### Finding a target density among crystals of space group Cmcm that contain tellurium

Using r2SCAN+rVV10 in the unnamed plane-wave code, we calculate the density of candidates from a set of 8 crystals of space group Cmcm that contain tellurium, one at a time, until one lies within 0.090 g/cm³ of 5.476 g/cm³. The following table gives the known mean atomic mass for each candidate.

| candidate | mean atomic mass (u) |
|---|---|
| Ge2Te | 90.95 |
| Pb3TeO6 | 84.52 |
| PbTe | 167.40 |
| ZrTe5 | 121.54 |
| Si2Te | 61.26 |
| HfTe5 | 136.08 |
| Pb3TeS2 | 135.55 |
| Sn2Te | 121.67 |

Earlier results for crystals of space group Cmcm that contain tellurium show that those with a higher mean atomic mass mostly have a higher density. We use this to guide the choice. For ZrTe5, the first crystal we try, the result is 5.944 g/cm³. To bring the result down, we choose Ge2Te, whose mean atomic mass of 90.95 u is lower. Its result is 5.438 g/cm³. This is the one we were looking for, found after two runs.